The question here is which of 14 crystals that contain manganese has an elastic constant C11 of 233.6 GPa, within 10.0 GPa, where the elastic constant C11 is calculated with PET-OMat-S in UPET one candidate at a time.

From previous calculations we already know the mean nearest-neighbour distance of each candidate. These values are listed here.

```
candidate           structure  mean nearest-neighbour distance (Å)
Mn2CoCuGeSn             P-6m2                                 2.48
MgMnC2O6                  R-3                                 1.47
Mn3RuSe8                  R-3                                 2.41
MnGaNiPt                F-43m                                 2.61
Y2MnFePb2               P-4m2                                 2.94
YMnS3        cubic perovskite                                 2.49
TiMnRhGe                F-43m                                 2.59
VMn4Cr2W                 R-3m                                 2.44
MnGaCo2               Heusler                                 2.46
MnZn2Au                P4/mmm                                 2.69
Mn2FeCo               Heusler                                 2.44
Mn3FeNi3Pt              P-4m2                                 2.53
SrMnFeSbO6                 R3                                 2.04
MnAlPtSn                F-43m                                 2.83
```

To pick candidates, we rely on what earlier results for crystals that contain manganese show: those with a larger mean nearest-neighbour distance mostly have a lower elastic constant C11.

A first calculation for YMnS3 gives an elastic constant C11 of 112.9 GPa. Below target. A candidate with a smaller mean nearest-neighbour distance is taken: SrMnFeSbO6, mean nearest-neighbour distance = 2.04 Å, giving 225.0 GPa. This crystal therefore fulfils the search, which ends after two runs.